Which of the crystals that contain mercury has the wanted effective hole mass

Target: an effective hole mass of 0.09 mₑ, within 0.01 mₑ. Candidates: 11 crystals that contain mercury. Each is calculated in turn with PBE, using GPAW. Relaxation of the structures was done first, with PBEsol. Earlier calculations give the band gap of each candidate:

```json
[
  {"candidate": "Mg2ZnHgS4", "structure": "Cm", "band gap (eV)": 1.6},
  {"candidate": "AlGaHgTe4", "structure": "I-4", "band gap (eV)": 1.2},
  {"candidate": "Zn5HgTe4Se2", "structure": "P3m1", "band gap (eV)": 0.4},
  {"candidate": "MgHgSnSe2S2", "structure": "C2", "band gap (eV)": 1.3},
  {"candidate": "BeHgS2", "structure": "R3m", "band gap (eV)": 1.0},
  {"candidate": "CdHgS2", "structure": "Pmn2_1", "band gap (eV)": 0.4},
  {"candidate": "CdHgSnSe2S2", "structure": "C2", "band gap (eV)": 0.9},
  {"candidate": "Mg5HgTe3Se2S", "structure": "Cm", "band gap (eV)": 1.4},
  {"candidate": "MgZnHg2Te4", "structure": "Pmm2", "band gap (eV)": 0.4},
  {"candidate": "Zn2HgTe2Se", "structure": "Imm2", "band gap (eV)": 0.3},
  {"candidate": "Mg3HgSe4", "structure": "Pm", "band gap (eV)": 1.3}
]
```

Since earlier results for crystals that contain mercury mostly pair a larger band gap with a larger effective hole mass, the search is guided by the band gap.

Starting with Mg3HgSe4, the calculation gives 0.39 mₑ. To lower the result, the next crystal has a smaller band gap: Zn5HgTe4Se2, 0.4 eV, giving 0.17 mₑ. The value exceeds the target, so the choice moves to a smaller band gap. Zn2HgTe2Se (0.3 eV) gives 0.09 mₑ. With this result the target 0.09 mₑ is met, and this crystal is the answer.